At what strain along [0001] under uniaxial stress is the band gap of TiRuO3 (R3c) equal to 0.713 eV, within 0.010 eV? r2SCAN calculations in VASP 6.6.1 give the answer. The search is limited to -1, 0, +1 and +2 %, as runs at other settings are not possible.

The search starts at 0 %, with a result of 0.636 eV. Too low. One point gives no direction, so the next run is at +1 %, with 0.570 eV.

A straight line through the last two runs reaches the target at about −1.2 %. The nearest available setting is −1 %, which gives 0.715 eV. This meets the target of 0.713 eV within the tolerance, and the search ends after three runs.